Out of 13 crystals that contain cobalt, I wanted one whose density of states near the Fermi level came to 1.04 states/eV per atom within 0.03 states/eV per atom. I ran LDA calculations in GPAW 26.7.0, one candidate after another. Before these runs, the structures had already been relaxed with PBE.

I already had the mean atomic mass for all candidates:

<table>
<tr><th>candidate</th><th>structure</th><th>mean atomic mass (u)</th></tr>
<tr><td>CoNi3Si2</td><td>P-3m1</td><td>48.53</td></tr>
<tr><td>TiCoNiCu</td><td>P4mm</td><td>57.26</td></tr>
<tr><td>Al4CoCu</td><td>R-3m</td><td>38.40</td></tr>
<tr><td>CoCuSi2</td><td>Pmn2_1</td><td>44.66</td></tr>
<tr><td>CoNiRuSi6</td><td>I4mm</td><td>43.02</td></tr>
<tr><td>Co2CuRu</td><td>P-6m2</td><td>70.62</td></tr>
<tr><td>CoNi2Cu3</td><td>Pmmm</td><td>61.16</td></tr>
<tr><td>FeCoB2</td><td>Amm2</td><td>34.10</td></tr>
<tr><td>Co3Ir2Ru</td><td>P3m1</td><td>110.38</td></tr>
<tr><td>CoNiPtSi6</td><td>I4mm</td><td>53.47</td></tr>
<tr><td>FeCo</td><td>CsCl type</td><td>57.39</td></tr>
<tr><td>FeCo3</td><td>Cu3Au type</td><td>58.16</td></tr>
<tr><td>AlCo2Ir</td><td>P4/mmm</td><td>84.27</td></tr>
</table>

In earlier results for crystals that contain cobalt, the density of states near the Fermi level was mostly higher when the mean atomic mass was higher, which I used to pick the next candidate.

First I calculated CoNiPtSi6. Its density of states near the Fermi level was 0.18 states/eV per atom.

That was too low, so I took a crystal with a higher mean atomic mass next: Co3Ir2Ru, with a mean atomic mass of 110.38 u. It gave 1.10 states/eV per atom.

Since the value was too high, I went for AlCo2Ir, with a lower mean atomic mass of 84.27 u. It came out at 1.15 states/eV per atom.

The step to AlCo2Ir led away from the target, against expectation, so the mean atomic mass did not tell the whole story. The search continued. Since the value was too high, I went for Co2CuRu, with a lower mean atomic mass of 70.62 u. It came out at 1.02 states/eV per atom.

Since that was close enough to 1.04 states/eV per atom, this crystal was the one sought.